Which biaxial strain in the (010) plane brings the effective hole mass of W3MoS8 (Imm2) to a set value?

We look for the biaxial strain in the (010) plane that brings the effective hole mass of W3MoS8 (Imm2) to 1.114 mₑ, with a tolerance of 0.005 mₑ. Each run uses GFN1-xTB in tblite. A separate PBE+D3(BJ) relaxation fixed the crystal structures before this step. Only the settings -3, -2, -1 and 0 % are available for runs.

The first run, at 0 %, gives 1.015 mₑ. The first value is too low, and the setting behind it already lies at the edge of the range. The remaining candidates all lie on one side, and -2 % comes next. It yields 1.077 mₑ.

A straight line through the two latest points meets the target at roughly -3.2 %. At -3 %, the nearest setting, the result is 1.113 mₑ. With this result the search is complete.